Screening films that contain phosphorus for a particular ionisation energy

The task is to find, among 12 films that contain phosphorus, one whose ionisation energy equals 2.3 eV to within 0.1 eV. Candidates are calculated one after another with PBE, using VASP. Earlier calculations provide the mean nearest-neighbour distance of each candidate, as listed below.

| candidate | crystal structure | film | mean nearest-neighbour distance (Å) |
|---|---|---|---|
| In3Sb2P(100) | I-4m2 | 9.1 Å | 2.72 |
| GaInAsP(11-20) | P3m1 | 8.3 Å | 2.44 |
| Ga2PN(11-20) | P3m1 | 3.6 Å | 1.96 |
| Ga5Sb3P2(110) | – | 11 Å, P at the surface | 2.53 |
| AlPO4(001) | P2_1 | 9.0 Å | 1.57 |
| AlIn2SbP2(010) | Imm2 | 4.3 Å | 2.49 |
| AlBPN(11-20) | P3m1 | 6.3 Å | 1.70 |
| Al3Ga2As3P2(100) | Imm2 | 8.0 Å | 2.39 |
| Ga2AsP(100) | Pmn2_1 | 7.9 Å | 2.38 |
| Al3As2P(100) | I-4m2 | 8.0 Å | 2.41 |
| Na2InCuP2(001) | P-4m2 | 21.3 Å | 2.74 |
| Mg2PCl(11-20) | P3m1 | 9.9 Å | 2.49 |

Among films that contain phosphorus, previous calculations indicate that a larger mean nearest-neighbour distance usually goes with a lower ionisation energy. This trend informs which candidate to examine next.

The first candidate is Al3As2P(100), whose ionisation energy comes out as 5.4 eV. The result exceeds the target, and the search turns to a larger mean nearest-neighbour distance. The choice is Na2InCuP2(001), at 2.74 Å, which yields 2.2 eV. That matches the target of 2.3 eV, so this crystal is the one being looked for.